For GeSnO4 (P2/c), we search for the biaxial strain in the (001) plane at which the minimum direct gap equals 1.58 eV within 0.03 eV. All runs use SCAN in VASP 6.6.1. A relaxation with PBE provides the crystal structures used here. Runs are possible at -2, -1, 0, +1 and +2 %, and at no other setting.

We begin with -2 %. The result is 1.96 eV. The run at the extreme setting returns a value above the target. This leaves settings on one side only, and the next candidate there is -1 %. It yields 1.83 eV.

A straight line through the last two runs reaches the target at about +0.9 %. The nearest available setting, +1 %, gives 1.57 eV. We accept this result, since it falls within the tolerance around the target 1.58 eV. The search ends after three runs.